Finding the share of Nb replaced by V that gives YNb6Sn6 (P6/mmm) the wanted formation energy

At what share of Nb replaced by V does the formation energy of YNb6Sn6 (P6/mmm) come to -0.352 eV/atom, within 0.004 eV/atom? This is settled by calculations with UPET using PET-OMAD-S. Calculations are available only at 0, 16.7, 66.7, 83.3 and 100 %, so the answer has to be drawn from these settings.

At 0 %, the initial calculation yields -0.377 eV/atom. A value that is too low at the very end of the range leaves only the settings on one side to be tried, and the search accordingly moved to 16.7 %, where the result was -0.354 eV/atom. As this result falls within the tolerance around the target of -0.352 eV/atom, the search stopped at this point.